Selection of crystals that contain chlorine by band gap

Question: which of 9 crystals that contain chlorine has a band gap of 2.0 eV, within 0.2 eV? Method: PBE in Quantum ESPRESSO, one candidate per run.

For each candidate, the formation energy is known from earlier calculations. The values follow.

```
candidate   structure  formation energy (eV/atom)
CdHgPCl          P3m1                     -0.2583
Na6IClO2       P4/mmm                     -1.3718
KCl         rock salt                     -1.9974
CsKAgSbCl6      F-43m                     -1.2938
Li4Br3Cl        Pm-3m                     -1.6692
AlCl3            P321                     -1.3085
Li4H3Cl         Pm-3m                     -0.6553
BiSbN2Cl2        Cmmm                      0.2728
Cu2PbP2Cl2       Fmm2                     -0.2497
```

Earlier data on crystals that contain chlorine link the formation energy to the band gap. A higher formation energy there mostly means a smaller band gap. This directs the search.

The first candidate is CsKAgSbCl6. Its band gap comes out at 1.3 eV.

Below the target. The search turns to Li4Br3Cl, whose formation energy is -1.6692 eV/atom, a lower value. Its result is 5.2 eV.

Linear estimate from the last two results: formation energy of about -1.3612 eV/atom. Nearest remaining candidate: Na6IClO2, at -1.3718 eV/atom. Result: 2.0 eV.

The search ends with this crystal, after three runs. Its result is within the tolerance.